Among 8 crystals of two elements, the search is for one with a maximum zone-centre phonon frequency without LO shift of 229 cm⁻¹ within 20 cm⁻¹, using PET-OMAD-S calculations in UPET, one candidate at a time.

The table below lists the volume per atom for each candidate, taken from earlier calculations.

```json
[
  {"candidate": "SiC", "structure": "Amm2", "volume per atom (Å³)": 10.86},
  {"candidate": "Zn5Ga3", "structure": "R-3m", "volume per atom (Å³)": 15.57},
  {"candidate": "TaB", "structure": "Cmcm", "volume per atom (Å³)": 11.11},
  {"candidate": "WMo3", "structure": "Cmmm", "volume per atom (Å³)": 15.43},
  {"candidate": "SrCl2", "structure": "fluorite", "volume per atom (Å³)": 27.47},
  {"candidate": "CuBr", "structure": "zinc blende", "volume per atom (Å³)": 21.80},
  {"candidate": "BeSe", "structure": "zinc blende", "volume per atom (Å³)": 16.89},
  {"candidate": "AlCo", "structure": "P2_13", "volume per atom (Å³)": 11.71}
]
```

The choice draws on earlier results for crystals of two elements: those with a larger volume per atom mostly show a lower maximum zone-centre phonon frequency without LO shift.

1. First in line is WMo3, whose maximum zone-centre phonon frequency without LO shift is 251 cm⁻¹.
2. The value lies above the target, so the search turns to a larger volume per atom and takes Zn5Ga3, at 15.57 Å³. This gives 217 cm⁻¹.

This crystal is the one the search was looking for, found after two runs.